AlRu (CsCl type): strain along [001] under uniaxial stress required for a target Fermi velocity

The Fermi velocity of AlRu (CsCl type) is to be brought to 5.725 ×10⁵ m/s (tolerance 0.010 ×10⁵ m/s) by varying the strain along [001] under uniaxial stress. Each run uses PBEsol in VASP. Only the following settings are open for runs: -4.5, -3, -1.5 and 0 %.

First run at -3 %: 5.794 ×10⁵ m/s. Above target. To find the direction, a second run at 0 %: 5.696 ×10⁵ m/s. A linear estimate gives about -0.9 %. Run at -1.5 %, nearest possible: 5.730 ×10⁵ m/s. That meets the target 5.725 ×10⁵ m/s within tolerance. Search stopped after three runs.